Here the goal is a minimum direct gap of 1.28 eV for ZnCd3Te2Se2 (Cm), to within 0.04 eV, by adjusting the thickness of a film with (010) faces. I did the calculations with PBE in VASP 6.6.1. Keep in mind that I can only compute at 4.4, 6.6, 8.9 and 11.1 Å.

I started at 4.4 Å and got 1.99 eV. With the first run placed at one end of the range of settings and its result too high, all remaining candidates lie on a single side. Among them, 8.9 Å comes next, and it gives 1.41 eV. That step went the right way but not far enough, so I went further, to 11.1 Å. It gives 1.26 eV. That is within the tolerance, so I stopped there.